For ZrMo2O8 (single layer), the ionisation energy is to reach 9.209 eV, within 0.004 eV. The biaxial strain in its plane needed for this is found with LAK calculations in VASP 6.6.1. These calculations start from structures relaxed with r2SCAN. Values can be obtained at 0, +0.5, +1 and +2 %, but not in between.

The search starts at +2 %. This gives 9.128 eV.
Too low a result at the end of the range leaves only one direction open. The first run gave such a result. The next run therefore uses +1 %. It yields 9.170 eV.
A linear estimate from the last two runs puts the target near +0.07 %. The closest available setting is 0 %, which gives 9.208 eV.
The result is close enough to the target. The search took three runs.

The table that follows summarises the runs. Their order is the order of calculation.

```
strain (%)  ionisation energy (eV)
2                            9.128
1                            9.170
0                            9.208
```